The task is to bring the maximum zone-centre phonon frequency without LO shift of Ga3InSeS3 (P3m1) to 336.90 cm⁻¹, within 0.80 cm⁻¹, by changing the biaxial strain in the (0001) plane. Each run is a PBE+D3(BJ) calculation in VASP. We can only run the calculation at -0.8, 0, +0.8 and +1.6 %. No other settings are available.

Our first calculation is at +0.8 %. It yields 332.36 cm⁻¹. The result is too low, and one run cannot tell us which way to move. At 0 % we get 337.27 cm⁻¹. The value matches 336.90 cm⁻¹ within the tolerance, and no further run is needed.